## Solving for biaxial strain in the (0001) plane: the minimum direct gap of CdTe (P3_121)

Which biaxial strain in the (0001) plane yields a minimum direct gap of 0.451 eV (within 0.020 eV) for CdTe (P3_121)? We answer with PBE+D3(BJ) calculations in CP2K 2026.2. Runs are possible at -1.5, -0.75, 0, +0.75 and +1.5 %, and at no other setting.

At 0 %, the first calculation yields 0.663 eV.

This exceeds the target, and one point cannot tell the direction. A second run at -1.5 % gives 0.819 eV.

The linear estimate from the last two runs points to about +2.04 %. We run at +1.5 %, the closest available setting, and obtain 0.441 eV.

With this run the target 0.451 eV is met within the tolerance. The search is complete after three runs.